Which of these 14 films that contain strontium has a density of states near the Fermi level of 0.59 states/eV per atom, within 0.04 states/eV per atom? We calculate the density of states near the Fermi level for one candidate at a time, using PBEsol in VASP.

Here is the mean nearest-neighbour distance for each candidate, as found in earlier calculations:

| candidate | crystal structure | film | mean nearest-neighbour distance (Å) |
|---|---|---|---|
| SrAl4(100) | I4/mmm | 4.4 Å | 2.81 |
| Sr3La2Si10(11-20) | – | 10 Å, La at the surface | 2.64 |
| SrLaCd2(110) | – | 11 Å, La at the surface | 3.29 |
| SrLaAl4Ge4(11-20) | – | 8 Å, Sr at the surface | 2.62 |
| Sr2CdPt2(100) | Immm | 9.1 Å | 2.79 |
| Sr2VO4(001) | I4/mmm | 6.3 Å | 2.12 |
| SrMgCuSb2(11-20) | P3m1 | 4.4 Å | 2.71 |
| Sr2AuC(001) | Cmcm | 7.5 Å | 2.67 |
| SrNiO2(001) | Cmcm | 3.7 Å | 1.97 |
| Sr2CdSnP2(100) | – | 9 Å, Cd at the surface | 2.59 |
| Sr2SnSbP2(100) | – | 9 Å, Sb at the surface | 2.64 |
| SrCu2As2(101) | I4/mmm | 7.7 Å | 2.52 |
| SrHfSb2(11-20) | R-3m | 6.3 Å | 2.94 |
| Ba4Sr(100) | – | 11 Å, Ba at the surface | 4.14 |

Earlier results tell us something useful about films that contain strontium: when the mean nearest-neighbour distance is larger, the density of states near the Fermi level is mostly higher as well. This guides which candidate we pick. The first candidate is Sr2CdPt2(100), which gives 0.45 states/eV per atom. Since the result is too low, the next candidate should have a larger mean nearest-neighbour distance. We take SrHfSb2(11-20) (2.94 Å) and get 0.94 states/eV per atom. The linear estimate from the last two results is a mean nearest-neighbour distance of about 2.83 Å. Among those left, SrAl4(100) is nearest at 2.81 Å, and its result is 0.59 states/eV per atom. This is the one we were after, with the target of 0.59 states/eV per atom met, and the search ends after three runs.